The goal is to find, among 8 crystals of space group P3m1 that contain iodine, a crystal whose minimum direct gap is 1.06 eV to within 0.04 eV. The minimum direct gap was computed with rVV10 in the unnamed plane-wave code, candidate by candidate. Here is the formation energy for each candidate, taken from earlier calculations:

```
candidate,formation energy (eV/atom)
AsTeI,-0.306
PTeI,-0.126
Ga2PI,-0.266
Pb3I5Br,-1.019
SbTeI,-0.423
Ge3I5Br,-0.744
BiTeI,-0.531
Sn3I5Br,-0.911
```

Looking at earlier results for crystals of space group P3m1 that contain iodine, those with a higher formation energy tend to have a smaller minimum direct gap. I used that to pick candidates.

1. First up: AsTeI, with a minimum direct gap of 0.96 eV.
2. Since the result is below the target, I picked a crystal with a lower formation energy, SbTeI with -0.423 eV/atom, and got 0.73 eV.
3. SbTeI went in the opposite direction to what the formation energy suggested, so the formation energy is only a rough guide. Since the result is below the target, I picked a crystal with a lower formation energy, BiTeI with -0.531 eV/atom, and got 1.03 eV.

This crystal fits 1.06 eV, which means the search is over after three runs.